We search 12 crystals that contain selenium for a minimum direct gap of 0.82 eV, within 0.05 eV, running r2SCAN+rVV10 in VASP on a single candidate at each step. Before these calculations, we relax all crystal structures with r2SCAN.

The table below lists the known mean atomic mass for every candidate.

| candidate | mean atomic mass (u) |
|---|---|
| Sn2SeS3 (R-3m) | 68.8 |
| Sc2GeTe3Se (Imm2) | 89.2 |
| ZnCd2HgSe4 (P3m1) | 100.8 |
| LiInSeS (I2_12_12_1) | 58.2 |
| Cd2Pb3Te3Se2 (Cm) | 138.7 |
| Pb6Te2SeS3 (C2/m) | 139.5 |
| Cd2TeSe (Pmn2_1) | 107.8 |
| ZnSe (zinc blende) | 72.2 |
| MgPb2SeS2 (I4/mmm) | 97.0 |
| CdSe (zinc blende) | 95.7 |
| Mg4PbTe4Se (R3m) | 89.4 |
| ZnCd7Se8 (P3m1) | 92.8 |

The search draws on earlier results for crystals that contain selenium, which show that a higher mean atomic mass mostly comes with a smaller minimum direct gap.

1. We start with LiInSeS, which gives 2.38 eV.
2. This is too high, so the next candidate has a higher mean atomic mass: Pb6Te2SeS3, at 139.5 u. It gives 0.80 eV.

This meets the target of 0.82 eV, and the search stops after two runs.